One by one, 12 crystals of space group Cm can be calculated with PET-OMat-S in UPET 0.3.1. The question is which of them has a Debye temperature of 283.4 K, within 10.0 K. The following table lists the mean nearest-neighbour distance of the candidates, known from earlier calculations.

```
candidate	mean nearest-neighbour distance (Å)
Al3Ga3As4P2	2.4272
ZrNb3C2	2.2158
Ga3In3As4P2	2.4924
Ta2MnFeO8	1.9139
In2CdSnAs3P	2.6123
Si10GePb	2.3955
AlGa5As6	2.4874
Ti3CrCN3	2.0738
Al3Ga3AsN5	1.9808
Si7Ge4Sn	2.4202
ZnCdHg4S6	2.4910
HfTiPb2N4	2.0579
```

The search is guided by earlier results for crystals of space group Cm, in which a larger mean nearest-neighbour distance usually came with a lower Debye temperature. We begin with Al3Ga3As4P2. Its Debye temperature comes out as 378.2 K. That is too high, so the next candidate should have a larger mean nearest-neighbour distance: In2CdSnAs3P, at 2.6123 Å. It gives 239.2 K. If the last two results are joined by a straight line, the target falls at a mean nearest-neighbour distance of roughly 2.5534 Å. Of the remaining crystals, Ga3In3As4P2 (2.4924 Å) is nearest, and it yields 282.4 K. That matches the target of 283.4 K within the tolerance, so the search ends with this crystal.